Which biaxial strain in the (100) plane gives SiO2 (rutile) a mean nearest-neighbour distance of 1.779 Å, within 0.002 Å? Runs with PBEsol in VASP settle it. Calculations can be done at -2, -1, 0, +1 and +2 % and at no other setting.

Starting at 0 % gives 1.768 Å.

So far the result is too low. Because stretching a crystal usually moves its atoms apart, the search moves to +1 %, which gives 1.778 Å.

That result is close enough to 1.779 Å. The search stops after two runs.